A search was made for the biaxial strain in the (0001) plane at which the volume per atom of CaSnBi2O6 (R-3) equals 15.59 Å³ to within 0.03 Å³, using PBE+D3(BJ) as implemented in SIESTA 5.4.2. Calculations are available only at -1.5, -0.75, 0, +0.75 and +1.5 %, so the search is confined to these settings.

Starting at -1.5 %, the calculation gives 15.00 Å³. Because stretching a crystal usually gives it more volume, a result that is too low points to the side of the range where -0.75 % lies, and the run at that setting gave 15.15 Å³. A straight line through the last two results reaches the target at about +1.45 %. The nearest available setting is +1.5 %, which gives 15.66 Å³. As the target lies between the results for -0.75 % and +1.5 %, the intermediate setting +0.75 % was calculated, with the result 15.49 Å³. The search thus closes without a match. The results at +0.75 % and +1.5 % lie on either side of the target of 15.59 Å³, with +1.5 % the nearer at 15.66 Å³, but neither is within the tolerance. Joining the two results by a straight line puts the target at approximately +1.19 %.